The question is which share of Al replaced by Mn brings the density of AlNi (CsCl type) to 7.337 g/cm³ within 0.090 g/cm³. I calculate this with PBEsol in Quantum ESPRESSO. My calculations cover 0, 25, 50, 75 and 100 % and nothing else.

Starting at 75 %, I get 7.518 g/cm³.

The result lies above the target, but the direction is not yet clear from one run, so I try 100 %. That gives 8.000 g/cm³.

The direction was wrong. At 50 %, on the other side, I get 7.086 g/cm³.

I could not find a setting within the tolerance. 50 % and 75 % are adjacent settings whose results bracket 7.337 g/cm³, yet both miss it. 75 % comes closest, at 7.518 g/cm³. Interpolating linearly between them puts the target at about 65 %.